### CoPtW2 (Pmm2): pressure needed for a given density

Target: density of 19.22 g/cm³ for CoPtW2 (Pmm2), within 0.02 g/cm³. Setting to vary: pressure. Calculations with LDA in SIESTA. We can compute at 0, 2, 4 and 8 GPa and at no other settings.

First calculation at 0 GPa gives 18.79 g/cm³. The result is too low. From physics, pressure raises the density. So the search goes to 2 GPa. It gives 18.90 g/cm³.

From a straight line through the last two results: about 7.8 GPa. Nearest setting, 8 GPa, gives 19.22 g/cm³. This is within the tolerance of the target. The search ends.